# Finding the biaxial strain in the (001) plane that gives SiGe2 (C2/m) a wanted density

The aim is to find the biaxial strain in the (001) plane at which SiGe2 (C2/m) has a density of 4.32 g/cm³, to within 0.01 g/cm³. Runs are made with PBEsol in GPAW. The available settings are -0.5, 0, +0.5 and +1 %. Runs at other values are not possible.

We start at -0.5 % and obtain 4.41 g/cm³. Current value: too high. Because stretching a crystal usually lowers its density, the search moves toward +0.5 %. Result: 4.35 g/cm³. The linear estimate from the last two runs is about +1.00 %. The nearest setting that can be used is +1 %. It gives 4.32 g/cm³. That is close enough to the target 4.32 g/cm³, and the search ends after three runs.